Among 12 crystals of space group P4/mmm that contain zinc, the one with a density of states near the Fermi level of 0.626 states/eV per atom, within 0.040 states/eV per atom, is sought. The density of states near the Fermi level is calculated for one candidate at a time with PBE in Quantum ESPRESSO. The following table lists the mean nearest-neighbour distance of the candidates as determined in earlier calculations.

| candidate | mean nearest-neighbour distance (Å) |
|---|---|
| La2ZnPd | 3.21 |
| Zn2SnPCl3 | 2.67 |
| BaZnCd2O4 | 2.32 |
| Zn2CoMo | 2.61 |
| La2ZnAg | 3.27 |
| SrZnH4 | 2.17 |
| SrHfZn2 | 2.98 |
| ZnNi | 2.52 |
| ZnPt | 2.69 |
| Zn2AlCu3 | 2.56 |
| ZnSnTeSe | 2.92 |
| ZnPd | 2.67 |

Earlier results for crystals of space group P4/mmm that contain zinc show that those with a larger mean nearest-neighbour distance mostly have a higher density of states near the Fermi level. This was used to guide the choice of candidates.

For Zn2SnPCl3, the first candidate, the density of states near the Fermi level is calculated to be 0.168 states/eV per atom.

This result is too low, so a crystal with a larger mean nearest-neighbour distance is taken next: SrHfZn2, with a mean nearest-neighbour distance of 2.98 Å. It gives 0.612 states/eV per atom.

As this value lies within the tolerance of the target, the search among the crystals was concluded with this candidate.